For ZrHfTi2O8 (Pmm2), we look for the strain along [001] under uniaxial stress that brings the band gap to 3.64 eV, allowing a tolerance of 0.01 eV. Each run is an HSE06+D3(BJ)-ATM calculation in the unnamed plane-wave code. We take the crystal structures as relaxed earlier with PBEsol. We are restricted here to a fixed set of settings, namely 0, +1.2, +2.4 and +3.6 %.

At 0 %, the first calculation yields 3.59 eV. Since the first run sat at an extreme setting and gave too low a value, only one direction is left to search. The next run used +1.2 %. It gave 3.64 eV. This is within the tolerance, so the search ends here.